Determination of the biaxial strain in the (100) plane at which AlIn3As2P2 (Cm) attains a target minimum direct gap

Target: a minimum direct gap of 0.268 eV (tolerance 0.010 eV) for AlIn3As2P2 (Cm), adjusted through the biaxial strain in the (100) plane. Method: PBEsol, VASP. The computed settings are restricted to 0, +1.5, +3 and +4.5 %.

At 0 %, the first calculation yields 0.530 eV. A value that is too high at the very end of the range leaves only the settings on one side to be tried, and the search accordingly moved to +3 %, where the result was 0.336 eV. Drawing a straight line through the last two points places the target at about +4.1 %. The run at +4.5 %, the nearest available setting, gives 0.270 eV. This value lies within the tolerance of the target, and the search stops here.